What pressure puts the volume per atom of BaTiO3 (cubic perovskite) at 12.51 Å³? Within 0.20 Å³ is good enough. We try settings one by one with PBE in the unnamed plane-wave code. We can't pick any setting we like. We can run at -1, 0, 2.1 and 15 GPa, and only there.

We start at 0 GPa. That gives 12.99 Å³.

The last value was too high. We know pressure lowers the volume per atom. That tells us the side to search. 2.1 GPa is next, and it gives 12.83 Å³.

That step went the right way, but not far enough. So we go further, to 15 GPa. We get 12.02 Å³.

No setting hits the target. 12.51 Å³ falls between the results of 2.1 GPa and 15 GPa, which are neighbours. Both miss the tolerance. 2.1 GPa comes closest, at 12.83 Å³. Drawing a line between them, we would hit the target near 7.2 GPa.